Searching among crystals that contain silicon for a crystal with a chosen maximum instantaneous d-shell moment

This search looks among 12 crystals that contain silicon for a maximum instantaneous d-shell moment of 1.31 μB within 0.02 μB. Each candidate is calculated in turn with PBEsol+DMFT in w2dynamics 1.1.5 on the bands of Quantum ESPRESSO 7.5. These results rest on structures relaxed earlier with r2SCAN. DMFT describes the paramagnet at 600 K. Each candidate's maximum lasting d-shell moment, taken from earlier calculations, appears in the following table.

```json
[
  {"candidate": "Nb3Si", "structure": "Pm-3n", "max. lasting moment of a d shell (μB)": 0.14},
  {"candidate": "NbW2Si6", "structure": "Fmmm", "max. lasting moment of a d shell (μB)": 0.07},
  {"candidate": "Cr5AlSi4", "structure": "P4/mmm", "max. lasting moment of a d shell (μB)": 2.04},
  {"candidate": "TiTa2SiC4", "structure": "P3m1", "max. lasting moment of a d shell (μB)": 0.09},
  {"candidate": "Ti3Ta3SiGe2", "structure": "P-62m", "max. lasting moment of a d shell (μB)": 0.14},
  {"candidate": "NbSiC2", "structure": "P6_3mc", "max. lasting moment of a d shell (μB)": 0.10},
  {"candidate": "Ti2WMoSi4", "structure": "Pmm2", "max. lasting moment of a d shell (μB)": 0.12},
  {"candidate": "Ti3Si2", "structure": "P4/mbm", "max. lasting moment of a d shell (μB)": 0.20},
  {"candidate": "Co3IrSi4", "structure": "R3", "max. lasting moment of a d shell (μB)": 0.08},
  {"candidate": "ZrMoSi", "structure": "Fmmm", "max. lasting moment of a d shell (μB)": 0.12},
  {"candidate": "Co3PtSi4", "structure": "R3", "max. lasting moment of a d shell (μB)": 0.10},
  {"candidate": "Cr3Si", "structure": "Pm-3n", "max. lasting moment of a d shell (μB)": 0.14}
]
```

Earlier results for crystals that contain silicon show that those with a larger maximum lasting d-shell moment mostly have a larger maximum instantaneous d-shell moment. This guides the choice among the candidates. The search begins with NbSiC2, which gives 1.63 μB. Too high. Next is Co3IrSi4, whose maximum lasting d-shell moment of 0.08 μB is smaller, with a result of 1.32 μB. That matches 1.31 μB closely enough, so the search stops after two runs.